Searching crystals of four elements for a target mean nearest-neighbour distance

Which of 9 crystals of four elements has a mean nearest-neighbour distance of 2.5461 Å, within 0.0300 Å? Candidates are calculated one at a time with MACE-MPA-0 in MACE.

Candidates and their known mean atomic mass:

| candidate | mean atomic mass (u) |
|---|---|
| Zn2CdCuO4 (Pm) | 46.3 |
| Zr2HfTaN4 (P-6m2) | 74.7 |
| Hf2TiTaO8 (P-4m2) | 59.5 |
| Li3NbFe3O8 (R-3m) | 27.3 |
| Y2CoAgBi2 (R3m) | 127.1 |
| LaPdBiSb (P4/nmm) | 144.0 |
| Zr2HfTiO8 (P2/m) | 44.7 |
| La2PtSiO6 (R-3) | 59.7 |
| InCo4Ni2Sb (R-3m) | 73.7 |

Earlier results for crystals of four elements show that those with a higher mean atomic mass mostly have a larger mean nearest-neighbour distance. This guides the choice among the candidates.

Starting with LaPdBiSb, the result is 3.0242 Å.

Too high. Next is Zr2HfTaN4, which has a lower mean atomic mass (74.7 u), giving 2.2501 Å.

With the value too low, Y2CoAgBi2 comes next for its higher mean atomic mass of 127.1 u, and it gives 2.7849 Å.

Result of this search: none. From the three runs and the rule that steered them, the wanted crystal should have a mean atomic mass of at least 74.7 u and at most 127.1 u. Checking the untried candidates turned up none in that range. Of the results obtained, the closest was Y2CoAgBi2's, 2.7849 Å.